Question: which of 10 crystals that contain lutetium has a band gap of 4.47 eV, within 0.20 eV? We calculate the band gap with r2SCAN in VASP, one candidate at a time.

Each candidate with its mean atomic mass, which we already have:

```
candidate           mean atomic mass (u)
LuRu3C (Pm-3m)                      98.0
LuYAl2O6 (R32)                      41.4
Cs2LuAuI6 (P4/mmm)                 139.9
Lu2NbAlO7 (Cm)                      52.9
LuScNb2O8 (P2)                      44.5
Lu2MgAl (Heusler)                  100.3
LaLuAl2O6 (P4/mmm)                  46.4
Lu8Te (P-62m)                      169.7
Lu3Sc5Te (P-62m)                    97.5
CsLuC2O6 (C2/c)                     42.8
```

The choice is guided by earlier results for crystals that contain lutetium, in which a higher mean atomic mass mostly meant a smaller band gap.

We start with Lu2MgAl, which gives 0.00 eV.

Since that is too low, we pick a crystal with a lower mean atomic mass, namely LuYAl2O6 at 41.4 u. It gives 5.90 eV.

On a straight line through the last two points, the target needs a mean atomic mass of roughly 55.7 u. Nearest among those left: Lu2NbAlO7, at 52.9 u. It gives 4.50 eV.

This crystal meets the condition, and the search ends here.